Matching a wanted minimum direct gap within crystals that contain zirconium

Which of 11 crystals that contain zirconium has a minimum direct gap of 6.072 eV, within 0.200 eV? The minimum direct gap is calculated with GLLB-SC in GPAW 26.7.0, one candidate at a time. All structures were first relaxed with PBE+D3(BJ). The calculations here used those structures. The table below gives the known mean atomic mass of each candidate.

| candidate | mean atomic mass (u) |
|---|---|
| Zr3HfSe8 (P-3m1) | 90.33 |
| ZrHfCl4F4 (P2) | 48.75 |
| ZrHfSe2S2 (P2/m) | 81.96 |
| Zr3HfSe7S (P3m1) | 86.42 |
| ZrSn4S10 (P-3m1) | 59.11 |
| ZrHfCl8 (P2) | 55.33 |
| ZrZnI6 (R3) | 114.75 |
| Zr2HfS6 (C2/m) | 61.48 |
| ZrPtS4 (P3m1) | 69.09 |
| ZrHfS4 (C2/m) | 66.33 |
| Zr2TiSe3S3 (R3) | 62.60 |

In earlier results for crystals that contain zirconium, the mean atomic mass and the minimum direct gap mostly move in opposite directions. A higher mean atomic mass thus points to a smaller minimum direct gap. This guides the choice. First comes ZrHfSe2S2. Its result is 1.294 eV. The value falls short of the target. A lower mean atomic mass is called for. ZrHfCl4F4 has 48.75 u and gives 6.655 eV. By a straight line through the last two results, the target needs a mean atomic mass of about 52.36 u. We pick ZrHfCl8, whose mean atomic mass of 55.33 u is closest. It gives 6.058 eV. The crystal matches the target within the tolerance. The search ends.